Searching over the share of Al replaced by Ga for a target mean nearest-neighbour distance in AlN (zinc blende)

In this example we ask at which share of Al replaced by Ga the mean nearest-neighbour distance of AlN (zinc blende) reaches 1.921 Å, within 0.003 Å. We answer the question with calculations using PBE in VASP 6.6.1. The calculations can be carried out only at the following settings: 0, 25, 50, 87.5 and 100 %.

A first calculation is made at 87.5 %. The result is 1.948 Å. The result exceeds the target. With only one point, the right direction is unknown, so a second calculation follows at 100 %. It gives 1.970 Å. The last step went the wrong way, so we turn to the other side and try 50 %. This gives 1.923 Å. The result meets the target of 1.921 Å within the tolerance, and no further runs are needed.